Our task is to find the biaxial strain in the (0001) plane at which WN (P6_3mc) has a volume per atom of 9.925 Å³, within 0.010 Å³. Calculations with PET-OMAD-S, run in UPET 0.3.1, will answer it. Only the settings -0.8, 0, +0.8 and +1.6 % are open to calculation, and no values in between can be tried.

Starting at 0 %, we find 10.017 Å³.

So far the value is too high. Physics gives a clear hint here: stretching a crystal usually gives it more volume. Following that hint, we move to -0.8 % and obtain 9.924 Å³. This meets the tolerance, and no further runs are needed.